Search over share of Al replaced by Ga for a target maximum zone-centre vibration frequency in AlH3 (Fd-3m)

This section follows a search for the share of Al replaced by Ga that brings the maximum zone-centre vibration frequency of AlH3 (Fd-3m) to 1858.64 cm⁻¹, with a tolerance of 10.00 cm⁻¹, based on PBEsol runs in VASP. Runs are available at 0, 25, 50 and 75 % and at no other settings, which means the setting in question can only be one of these.

A first calculation at 0 % yields 1920.07 cm⁻¹. The first run sat at one end of the available settings, and its value came out too high. That left settings on one side only, so the search moved to 50 %, which gave 1829.33 cm⁻¹. A linear estimate from the last two results places the target near 34 %. The closest setting available is 25 %, where the value is 1878.55 cm⁻¹. No available setting met the tolerance. The target 1858.64 cm⁻¹ lies between the results for 25 % and 50 %, which are neighbours among the settings, but neither came close enough. The nearer of the two is 25 %, at 1878.55 cm⁻¹, and a straight line between the two results reaches the target at about 35 %.